There are 10 crystals of space group R-3 that contain tellurium. We need one with a volume per atom of 24.39 Å³ within 0.40 Å³. Each candidate is run separately with PBE in VASP. Known mean atomic mass for all candidates:

```
candidate  mean atomic mass (u)
Hf2SnTe6                 137.92
ZrPdTe3                  116.09
BeNiTe6                  104.16
Ga6GeTe                   77.32
NbMo2Te6                 116.71
GeSnTe3                  114.83
Te                       127.60
Nb2MoTe6                 116.37
CdPdTe6                  123.05
BeTe6                    110.66
```

Guide for the choice: among crystals of space group R-3 that contain tellurium, a higher mean atomic mass has mostly come with a larger volume per atom in earlier results.

Start: Te, with a volume per atom of 36.99 Å³. Too high, so we look for a lower mean atomic mass. Ga6GeTe has 77.32 u. It gives 21.88 Å³. Below target. Next candidate: BeTe6, whose mean atomic mass is higher at 110.66 u. Result: 31.97 Å³. Too high. We choose BeNiTe6, with a lower mean atomic mass of 104.16 u. It gives 24.64 Å³. This crystal fits the target 24.39 Å³. The search ends here, after four runs.